### Control of mean nearest-neighbour distance in LaGaAs (I-4m2) by biaxial strain in the (100) plane

The aim is to find the biaxial strain in the (100) plane that brings the mean nearest-neighbour distance of LaGaAs (I-4m2) to 2.712 Å with a tolerance of 0.001 Å. Calculations are carried out at the PBEsol level in VASP. No settings other than -3, -2, -1 and 0 % were included in the calculations.

Starting at -3 %, we obtain 2.688 Å. The present value is too low. Because stretching a crystal usually moves its atoms apart, the appropriate next setting is -2 %, and this yields 2.696 Å. A linear estimate based on the last two runs places the target near 0.0 %. The closest setting available is 0 %, which yields 2.712 Å. This value meets the target within the tolerance, and no further calculations are required.